This section looks for a minimum direct gap of 1.208 eV among 9 crystals that contain indium, with a tolerance of 0.030 eV. Calculations use PBEsol in VASP 6.6.1 and are done one by one.

For each candidate, the formation energy from earlier calculations is shown in the table.

| candidate | formation energy (eV/atom) |
|---|---|
| InCuPI (I2_12_12_1) | -0.1803 |
| YGaIn4N6 (P3) | -0.3806 |
| AlIn3P4 (P-43m) | -0.2889 |
| YIn3C3 (P6_3/mmc) | 0.4667 |
| AlIn3N4 (P-43m) | -0.3572 |
| Cs2NaInF6 (Fm-3m) | -2.7712 |
| Al2Ga5InP8 (Cm) | -0.4022 |
| ZnIn2Se4 (I-42m) | -0.5585 |
| AlIn2Sb2P (Cm) | -0.1409 |

Earlier results for crystals that contain indium show that those with a higher formation energy mostly have a smaller minimum direct gap. This guides the choice.

First candidate: InCuPI. Result: 0.368 eV.

To bring the value up, a crystal with a lower formation energy is chosen. This is Al2Ga5InP8 (-0.4022 eV/atom), which gives 1.191 eV.

This crystal matches the target. No further candidates are needed.